For PtS (P4_2/m), the share of S replaced by Se that gives a formation energy of -0.329 eV/atom within 0.004 eV/atom is determined with PBEsol, using VASP 6.6.1. The available settings are limited to 0, 12.5, 50, 75 and 100 %.

The search is started at 75 %, where -0.317 eV/atom is obtained. The value lies above the target. To establish the direction, a further run is made at 12.5 %, which gives -0.417 eV/atom. A run at 50 % follows, as the target lies between the results at 12.5 % and 75 %. The value obtained is -0.328 eV/atom. The result is close enough to -0.329 eV/atom, so the search is ended. In total, three runs were made.